We seek the share of Al replaced by Ga at which MgAl2O4 (R3m) attains a lattice parameter a of 5.841 Å, within 0.010 Å, using PBEsol calculations in the unnamed code. Calculations are, however, available only at 0, 25, 50, 75 and 100 %, so the answer must be drawn from these settings alone.

Starting at 25 %, one obtains 5.766 Å. The value falls short of the target. Since one run alone does not reveal the direction of change, a further calculation is performed at 0 %, yielding 5.704 Å. On a linear estimate, the target should be met at approximately 55 %. The closest setting on offer is 50 %, and there the result is 5.788 Å. A straight line through the last two runs reaches the target at about 82 %. The nearest available setting is 75 %, which gives 5.841 Å. With 5.841 Å at 75 %, the target of 5.841 Å is met, after four runs.